This search looks for the biaxial strain in the (0001) plane that brings the band gap of Cs2O (R-3m) to 0.820 eV (tolerance 0.009 eV). Calculations use WC in Quantum ESPRESSO 7.5. The available settings are limited to -1, 0, +1 and +2 %, and the answer must be sought among these.

Starting point +2 %, result 0.786 eV.

First run was at the edge of the available settings, and the value fell short. That leaves only settings on one side to try. Running 0 % next: 0.882 eV.

Drawing a straight line through the last two points puts the target near +1.3 %. So next is +1 %: 0.820 eV.

This falls within the tolerance of the target, and the search ends after three runs.